Using WC in GPAW, we search for the biaxial strain in the (0001) plane at which the density of SiC (P6_3mc) equals 3.075 g/cm³ within 0.010 g/cm³. Keep in mind that runs exist for -1.2, 0, +1.2 and +2.4 % only.

We start at 0 % and get 3.208 g/cm³. The current value is too high. We know that stretching a crystal usually lowers its density. That points to +2.4 % as the next setting, and it gives 3.074 g/cm³.

That meets the target of 3.075 g/cm³ within the tolerance, and the search ends. By interpolation, the setting for exactly 3.075 g/cm³ is about +2.38 %.